### Finding the biaxial strain in the (100) plane that gives Ca3ZnF8 (Cmmm) a target minimum direct gap

The task is to find the biaxial strain in the (100) plane at which the minimum direct gap of Ca3ZnF8 (Cmmm) reaches 5.72 eV, within 0.01 eV. Each run is a PBE calculation in CP2K 2026.2. Calculations can be performed at -3.6, -2.4, -1.2 and 0 % only.

The search starts at 0 %, where the result is 5.59 eV. With the first run at an end of the range and its value too low, only one direction is left to explore. The workflow continues with -1.2 %: 5.64 eV. The linear estimate from the last two runs is about -3.1 %. The run at -3.6 %, the closest available setting, gives 5.72 eV. With this result inside the tolerance, the workflow finishes after three runs.